Search over pressure for a target lattice parameter b in MnFePdPt (Pmmm)

At which pressure does the lattice parameter b of MnFePdPt (Pmmm) come to 3.7978 Å, within 0.0030 Å? PBEsol calculations in VASP 6.6.1 were used to find out. The calculations could be set up at 0, 2.5, 5 and 10 GPa and at no other settings.

The search started at 0 GPa, which gave 3.8295 Å. Because pressure usually shortens the lattice parameters, and because the value so far was too high, the search continued with 5 GPa. This run gave 3.7967 Å. That value lay within the tolerance, and the search was closed. Interpolation between the runs placed the exact value of 3.7978 Å at about 4.83 GPa.